Which of 14 crystals that contain hafnium has a product of resistivity and mean free path of 9.83 ×10⁻¹⁶ Ω m², within 0.40 ×10⁻¹⁶ Ω m²? We calculate the product of resistivity and mean free path for one candidate at a time with PBEsol in Quantum ESPRESSO 7.5. The following table gives the Fermi velocity of the candidates, taken from earlier calculations.

```
candidate  structure  mean Fermi velocity (×10⁵ m/s)
HfTaC            R3m                             4.2
HfTiN2           R3m                             4.8
ZrHfCN           R3m                             8.5
HfSiCN           R3m                             6.6
HfWC            P3m1                             2.2
HfMoC           P3m1                             2.2
HfNbCN        P4/mmm                             8.0
HfTiSiC          R3m                             4.8
Hf2Pd         I4/mmm                             4.9
ZrHfCN          P3m1                             5.1
HfTaN2         P-3m1                             5.0
HfTaCN        P4/mmm                             9.1
HfTiC            R3m                             3.3
HfTiCN           R3m                             6.7
```

Among crystals that contain hafnium, a higher Fermi velocity has mostly gone with a smaller product of resistivity and mean free path in earlier results. The search uses this to choose candidates.

The first candidate is HfMoC. Its product of resistivity and mean free path comes out as 18.56 ×10⁻¹⁶ Ω m².

Since the value is above the target, the next choice is HfTaC, whose Fermi velocity is higher at 4.2 ×10⁵ m/s. The result is 10.30 ×10⁻¹⁶ Ω m².

We need a lower value and therefore a higher Fermi velocity. The next candidate, HfTiN2 (4.8 ×10⁵ m/s), yields 12.89 ×10⁻¹⁶ Ω m².

HfTiN2 does not follow the rule of thumb: its result lies further from the target. Other factors besides the Fermi velocity matter, so we continue. We need a lower value and therefore a higher Fermi velocity. The next candidate, ZrHfCN (P3m1) (5.1 ×10⁵ m/s), yields 13.97 ×10⁻¹⁶ Ω m².

ZrHfCN (P3m1) went the wrong way relative to the target. The Fermi velocity does not tell the whole story, so the search continues. We need a lower value and therefore a higher Fermi velocity. The next candidate, HfTiCN (6.7 ×10⁵ m/s), yields 9.54 ×10⁻¹⁶ Ω m².

This is the crystal the search was looking for.